Our task is to find the strain along [0001] under uniaxial stress that brings the volume per atom of HfS2 (CdI2 type) to 22.33 Å³, within 0.04 Å³. Each trial is a calculation with rev-vdW-DF2, run in Quantum ESPRESSO 7.5. Not every setting can be computed. The runs are limited to -2, -1, 0, +1 and +2 %.

A first calculation at 0 % gives 22.14 Å³. Here the result is too low. Since stretching a crystal usually gives it more volume, we can tell where to look rather than guess. The next run uses +1 %, and it yields 22.35 Å³. That value is near enough to the target, so we stop after two runs. An interpolation between the runs puts the exact value of 22.33 Å³ at about +0.90 %.